PBEsol calculations in the unnamed code are used to find at which strain along [010] under uniaxial stress the volume per atom of AlGa2InO6 (Cm) equals 11.07 Å³, within 0.01 Å³. Calculations can be carried out only at the following settings: 0, +1, +2 and +3 %.

At +3 %, the first run gives 11.22 Å³. At this stage the value is too high. Given that stretching a crystal usually gives it more volume, +1 % is the setting to try next, and it gives 11.12 Å³. Using a straight line through the last two runs, the estimate is about 0.0 %. The nearest setting, 0 %, yields 11.07 Å³. This is within the tolerance of the target, and the search ends.